For ZrCo6SiGe5 (P6mm), the pressure is sought at which the lattice parameter c equals 7.6312 Å within 0.0040 Å. The search uses PBEsol as implemented in VASP. Only the settings 0, 2.5, 5 and 10 GPa are available for these runs.

The search begins at 2.5 GPa, where the value is 7.6517 Å. It is known that pressure usually shortens the lattice parameters. With the present value too high, the search therefore moves to 5 GPa, which returns 7.6303 Å. With this the target of 7.6312 Å is met to within tolerance, and no further runs are needed.